Aim: find which of 11 crystals of 5 elements reaches a bulk modulus of 71.82 GPa, give or take 7.00 GPa. Method PET-OMat-S, program UPET 0.3.1, one crystal at a time. The mean nearest-neighbour distance of every candidate is known from earlier calculations. I list them here.

| candidate | mean nearest-neighbour distance (Å) |
|---|---|
| MgMnCu4Si2S8 (Pm) | 2.22 |
| CsRbCdSnI6 (P2/m) | 3.23 |
| NbCrW2AsP (P4mm) | 2.57 |
| Zn3Si2GeC3S3 (P31m) | 2.06 |
| RbKLiInCl6 (F-43m) | 2.77 |
| Ti2TaVSi4Ge4 (C222) | 2.57 |
| HfW2SnN4O4 (Cm) | 1.96 |
| TaCuAg2Te2S2 (Cmm2) | 2.45 |
| AlIn3B2Sb3P3 (P31m) | 2.28 |
| Ga4Ag2As2SeS3 (C2) | 2.43 |
| AlInB6Sb4P4 (Cm) | 2.07 |

For crystals of 5 elements, earlier results suggest that the bulk modulus is mostly lower where the mean nearest-neighbour distance is larger. I pick candidates on that basis.

1. First candidate: RbKLiInCl6. Its bulk modulus comes out as 21.76 GPa.
2. Too low. I switch to a smaller mean nearest-neighbour distance, choosing TaCuAg2Te2S2 at 2.45 Å: 25.49 GPa.
3. Too low, so next a crystal with a smaller mean nearest-neighbour distance: AlIn3B2Sb3P3, at 2.28 Å. It gives 62.93 GPa.
4. A straight line through the last two results puts the target at a mean nearest-neighbour distance of about 2.24 Å. Of the candidates left, MgMnCu4Si2S8 is nearest (2.22 Å), and it gives 75.67 GPa.

It matches 71.82 GPa within the tolerance, so this is the crystal I wanted.